**Finding the biaxial strain in the (0001) plane that gives SiC (P6_3mc) a chosen in-plane stress**

I want to find the biaxial strain in the (0001) plane at which SiC (P6_3mc) has an in-plane stress of 3.438 GPa, within 0.700 GPa. For this I use Vashishta in LAMMPS 22 Jul 2025. For this question I work with the settings -1.6, -0.8, +0.8 and +1.6 % only, because those are the ones at which a run can be done.

At +1.6 % I obtain 6.593 GPa. The current result is too high. I use the fact that more stretching needs more tensile stress, so +0.8 % is the natural next step. It gives 3.380 GPa. That meets the target 3.438 GPa within the tolerance, and I stop. For exactly 3.438 GPa, interpolation between the runs gives about +0.814 %.